## In2Au3SnBi3 (P3m1): formation energy controlled by share of Bi replaced by Cu

Calculations with PBE, carried out in GPAW, are used to find the share of Bi replaced by Cu that brings the formation energy of In2Au3SnBi3 (P3m1) to -0.05 eV/atom, within 0.01 eV/atom. Of all possible settings, only 0, 33.3, 66.7 and 100 % are covered by calculations.

At 100 %, the starting point, the result is 0.00 eV/atom.
Too high a value at the very first setting, which lies at one end of the range, leaves settings on one side only. Of these, 33.3 % is tried next and gives -0.07 eV/atom.
On a straight line through the previous two results the target falls at about 52 %. Running at 66.7 %, the nearest setting, gives -0.05 eV/atom.
With that, the result lies within the tolerance, and the search stops after three runs.